The task: find the share of Ca replaced by Mg at which CaCN2 (R-3m) has a density of 2.43 g/cm³, to within 0.01 g/cm³. We compute with PBEsol in VASP. Runs are possible at 0, 33.3, 66.7 and 100 %, and at no other setting.

The search begins at 0 %, which gives 2.32 g/cm³.

We start at the end of the available settings, and the value comes out too low. The remaining settings all lie on one side, so we take 66.7 % next and find 2.43 g/cm³.

We accept this result, since it falls within the tolerance around the target 2.43 g/cm³. The search ends after two runs.